The goal is a volume per atom of 30.47 Å³ for In4As3P (R3m), within 0.10 Å³, by adjusting the biaxial strain in the (0001) plane. The runs below were done with LAK in VASP. The set of settings is fixed at 0, +1.5, +3 and +4.5 %, and runs outside that set are not possible.

A first run at 0 % comes out at 29.10 Å³. Here it helps to recall that stretching a crystal usually gives it more volume. The value is currently too low, so the next run uses +1.5 % and gives 29.76 Å³. The linear estimate from the last two runs is about +3.1 %. The nearest setting I can use is +3 %, and it gives 30.43 Å³. That counts as a match for the target, and the search is finished after three runs.